At which share of Si replaced by Ge does the band gap of Si2N2O (Cmc2_1) come to 4.649 eV, within 0.100 eV? This is answered by HSE06 calculations carried out in the unnamed code. Structures relaxed beforehand with r2SCAN were used. Runs are restricted to 0, 25, 50, 75 and 100 %, and no other settings can be used.

At 100 %, a value of 4.435 eV is obtained. The opening run at the outermost setting gave too low a value. The search was accordingly continued on the only side left, with 50 %, for which 5.502 eV was obtained. The results at 50 % and 100 % bracket the target. The next run, at 75 %, gives 4.947 eV. No setting meets the target. The target of 4.649 eV lies between the results for the neighbouring settings 75 % and 100 %, but neither result is within the tolerance. The closest is 100 %, with 4.435 eV. A straight-line interpolation between the two reaches the target at about 90 %.